A search among crystals with the rock-salt structure for a chosen Debye temperature

Calculations with r2SCAN+D3(BJ) in VASP were made, one candidate at a time, to find which of 8 crystals with the rock-salt structure reached a Debye temperature of 679.6 K, within 20.0 K.

Values of the mean nearest-neighbour distance for all candidates came from earlier calculations and are shown below.

| candidate | mean nearest-neighbour distance (Å) |
|---|---|
| SrSe | 3.120 |
| CdSe | 2.828 |
| MgO | 2.087 |
| SrS | 3.007 |
| SrO | 2.575 |
| CuTe | 2.709 |
| SrTe | 3.334 |
| CaO | 2.394 |

Earlier results for crystals with the rock-salt structure showed that those with a larger mean nearest-neighbour distance mostly had a lower Debye temperature, and this guided the choice of candidates. First, CuTe was calculated, with a result of 230.4 K. The value fell short of the target, and MgO, whose mean nearest-neighbour distance of 2.087 Å was smaller, was calculated next. It gave 983.4 K. Based on a linear estimate from the last two results, the target corresponded to a mean nearest-neighbour distance of about 2.338 Å. Next came CaO, the nearest remaining candidate (2.394 Å), which gave 687.7 K. With this result the crystal being looked for had been found, after three runs.